The aim is a substitution energy of 5.2 eV (within 0.3 eV) among 13 nitrogen-doped crystals. MACE-MPA-0 calculations in MACE 0.3.16 treat one candidate at a time.

The table below lists the change in volume per atom of each candidate, known from earlier calculations.

| candidate | crystal structure | defect | change in volume (%) |
|---|---|---|---|
| VC | rock salt | N-doped, cell of 32 atoms | −0.1 |
| Si4SnC5 | Cm | N-doped, cell of 30 atoms | −0.6 |
| SiSn | Cm | N-doped, cell of 32 atoms | −4.6 |
| GdTaO4 | C2/c | N-doped, cell of 24 atoms | 0.3 |
| InCu3O2 | R-3m | N-doped, cell of 24 atoms | −1.9 |
| NbVC2 | P-6m2 | N-doped, cell of 36 atoms | −0.3 |
| GeSnTeS | R3m | N-doped, cell of 28 atoms | −1.0 |
| Mg3TeO6 | R-3 | N-doped, cell of 40 atoms | 1.0 |
| BaRuO3 | R-3m | N-doped, cell of 30 atoms | 0.1 |
| ZrHf3O8 | P1 | N-doped, cell of 24 atoms | 0.6 |
| Na2TaNbO6 | R3 | N-doped, cell of 30 atoms | 0.8 |
| TiSiGeSnO8 | Imm2 | N-doped, cell of 36 atoms | 0.4 |
| SnC | P6_3mc | N-doped, cell of 48 atoms | 0.1 |

For nitrogen-doped crystals, earlier results show that a larger change in volume per atom mostly goes with a higher substitution energy. This trend guides the choice of the next candidate. For N-doped Na2TaNbO6, the first candidate, the calculated substitution energy is 4.6 eV. Since the value is too low, N-doped Mg3TeO6 is tried next, having a larger change in volume per atom of 1.0 %. It yields 5.2 eV. This identifies the crystal sought, which concludes the search.